We seek the biaxial strain in the (0001) plane at which InGaZnO4 (R3m) has a volume per atom of 12.015 Å³, to within 0.020 Å³, and we use PBE in the unnamed plane-wave code to find it. We can run the calculation only at -1.6, -0.8, 0, +0.8 and +1.6 %.

At 0 %, the starting point, the calculation yields 12.128 Å³. So far the value is too high. Given that stretching a crystal usually gives it more volume, the search turns to -1.6 %, where the calculation yields 11.917 Å³. The last two runs, joined by a straight line, point to roughly -0.86 %. We choose -0.8 %, the nearest available setting, and find 12.024 Å³. The value falls within the tolerance, which concludes the search.